## Search for the biaxial strain in the (001) plane at which Al3BN4 (P-43m) reaches a set volume per atom

The question is at which biaxial strain in the (001) plane the volume per atom of Al3BN4 (P-43m) reaches 9.334 Å³, within 0.010 Å³. I answer it with PBEsol calculations in VASP 6.6.1. The protocol allows runs at 0, +1.2, +2.4 and +3.6 % and at no other settings.

I begin with a run at 0 % and obtain 9.233 Å³.

The last run left the value too low. Given that stretching a crystal usually gives it more volume, the next setting should be +2.4 %. With it I get 9.440 Å³.

The linear estimate from the last two runs is about +1.2 %. The closest setting is +1.2 %. It gives 9.341 Å³.

With this the target is met, and I close the search after three runs.